Which of 10 crystals of three elements has a longitudinal speed of sound of 4.45 km/s within 0.09 km/s is determined by PET-OMAD-S calculations in UPET 0.3.1, one candidate at a time. Earlier calculations give the volume per atom of each candidate, listed below.

| candidate | structure | volume per atom (Å³) |
|---|---|---|
| YRu2Si2 | I4/mmm | 16.23 |
| ZrCdO3 | R-3 | 13.13 |
| Y3AgIr2 | P-3m1 | 20.30 |
| InAuPd2 | P-3m1 | 16.68 |
| LiSc3Pd4 | Im-3m | 16.47 |
| YSc2N3 | P2/m | 12.23 |
| In4SbP3 | P-43m | 27.50 |
| In4CuAg | I422 | 20.50 |
| CuInS2 | I-42d | 20.77 |
| Ta5NbC6 | C2/m | 10.96 |

Among crystals of three elements, a larger volume per atom has mostly gone with a lower longitudinal speed of sound in earlier results. The search uses this as a guide.

1. In4CuAg comes first and gives 3.21 km/s.
2. To raise the result, InAuPd2 is chosen for its smaller volume per atom of 16.68 Å³. It gives 3.81 km/s.
3. A straight line through the last two results puts the target at a volume per atom of about 12.61 Å³. Of those left, YSc2N3 comes nearest (12.23 Å³) and gives 8.69 km/s.
4. Linear estimation from the last two results suggests a volume per atom near 16.10 Å³. Among the remaining crystals, YRu2Si2 with 16.23 Å³ is closest and gives 5.86 km/s.
5. A straight line through the last two points meets the target at a volume per atom of about 18.22 Å³, so LiSc3Pd4 (16.47 Å³) is next. It gives 4.43 km/s.

The result is within tolerance, and the search ends with this crystal after five runs.